Candidates among crystals that contain arsenic for a set maximum zone-centre phonon frequency without LO shift

The target is a maximum zone-centre phonon frequency without LO shift of 218 cm⁻¹ with a tolerance of 10 cm⁻¹, among 10 crystals that contain arsenic. Calculations use PBE+D4 in CP2K 2026.2, one candidate at a time.

From earlier calculations, the candidates have the following bulk moduli:

```
candidate           bulk modulus (GPa)
AlBBiAs (P3m1)                   72.06
In5As4P (R3m)                    56.12
Al3InSb2As2 (Amm2)               58.12
In3AsP2 (I-4m2)                  61.42
Al3AsP2 (Imm2)                   82.99
Al3AsP2 (I-4m2)                  82.97
As2Te2Se (R3m)                   50.66
In3SbAsP (Cm)                    52.34
As2Te2Se (R-3m)                  44.02
Al3BSb2As2 (Amm2)                69.55
```

Earlier calculations on crystals that contain arsenic show bulk moduli and maximum zone-centre phonon frequencies without LO shift rising mostly together: a higher bulk modulus tends to come with a higher maximum zone-centre phonon frequency without LO shift. The search relies on this.

1. For Al3AsP2 (I-4m2), the first candidate, the calculated maximum zone-centre phonon frequency without LO shift is 448 cm⁻¹.
2. The last result is above the target, so Al3InSb2As2 follows, whose bulk modulus of 58.12 GPa is lower. It yields 345 cm⁻¹.
3. This is too high, so the next candidate has a lower bulk modulus: As2Te2Se (R-3m), at 44.02 GPa. It gives 221 cm⁻¹.

This crystal is the match, and the search concludes.